Our target is a density of 4.60 g/cm³ for ZnCd2S3 (C2), within 0.01 g/cm³, and the setting to vary is the biaxial strain in the (001) plane. Each run is a PET-OMat-S+D3(BJ) calculation in UPET 0.3.1. The choice is limited, as the calculations can be carried out only at -1, 0, +1 and +2 %.

At 0 %, the starting point, the result is 4.63 g/cm³.
So far the value is too high. Since stretching a crystal usually lowers its density, the next setting to try is +2 %, which gives 4.56 g/cm³.
If the last two results are joined by a straight line, the target lies at about +0.9 %. The nearest setting available, +1 %, gives 4.59 g/cm³.
That lies within the tolerance, and no further runs are needed.